Crystals that contain hafnium screened for a given band gap

It is to be determined which of 12 crystals that contain hafnium reaches a band gap of 2.127 eV, with a tolerance of 0.100 eV. The calculations are run one candidate at a time in VASP, with PBE. For each candidate, the mean atomic mass is known beforehand. These values are listed here.

| candidate | structure | mean atomic mass (u) |
|---|---|---|
| Hf4ZnPbC2 | P-6m2 | 126.32 |
| Hf3Nb5C5N3 | Amm2 | 68.88 |
| ZrHfNb2O8 | C222 | 48.63 |
| HfGe2SnO8 | Cm | 47.54 |
| HfSiO4 | C222_1 | 45.10 |
| LaHfNO2 | Pmma | 72.68 |
| Zr2HfNbO8 | I-42m | 48.49 |
| HfGeN2O | Cc | 59.03 |
| Zr2HfTiO8 | P-4m2 | 44.73 |
| HfTiO4 | P4/nbm | 48.39 |
| HfSiGeN4 | P2_1/m | 47.89 |
| ZrHfNb2O8 | Cm | 48.63 |

For crystals that contain hafnium, earlier results indicate that the band gap is mostly smaller when the mean atomic mass is higher. This trend was applied when selecting candidates. First, ZrHfNb2O8 (Cm) is tried, giving 0.000 eV. With the result below the target, Zr2HfTiO8 is calculated next, as its mean atomic mass of 44.73 u is lower. This yields 2.291 eV. The result is above the target. HfGe2SnO8, whose mean atomic mass is higher (47.54 u), is calculated next, and 2.136 eV is obtained. This crystal is therefore the one that was sought, and the search ends after three runs.